## Searching crystals with the half-Heusler structure for a given static permittivity

Problem: 10 crystals with the half-Heusler structure are candidates for a static permittivity of 20.4, within 1.0. We calculate them one by one with PBEsol in VASP 6.6.1. Below, band gap for each candidate, taken from earlier calculations.

\begin{tabular}{lr}
\hline
candidate & band gap (eV) \\
\hline
NbRuBi & 0.40 \\
TiCoBi & 0.93 \\
LiMgN & 2.36 \\
TaCoSn & 1.05 \\
BaHF & 3.63 \\
NbRuAs & 0.28 \\
TaRuP & 0.48 \\
ZrNF & 3.19 \\
TaFeSb & 0.86 \\
ZrPtSi & 1.39 \\
\hline
\end{tabular}

Earlier results for crystals with the half-Heusler structure show that a larger band gap mostly goes with a lower static permittivity. This guides the choice.

The first candidate is LiMgN, with a static permittivity of 10.2. The result is below the target, so we move to a smaller band gap and take ZrPtSi, at 1.39 eV. Result: 20.1. The search ends here: this crystal is the one sought, after two runs.